This search looks for the biaxial strain in the (110) plane that brings the mean nearest-neighbour distance of In2CdO4 (spinel) to 2.208 Å within 0.002 Å, using VASP 6.6.1 with PBE. You can choose from -3, -2, -1 and 0 %. Other settings cannot be run.

The first run, at 0 %, gives 2.219 Å. So far the value is too high, and stretching a crystal usually moves its atoms apart. That points to −2 % as the next setting, and it gives 2.197 Å. Drawing a straight line through the last two points puts the target near −1.0 %. We run at −1 %, the closest setting we can use, and get 2.207 Å. Since the value is within the tolerance, the workflow stops at this point.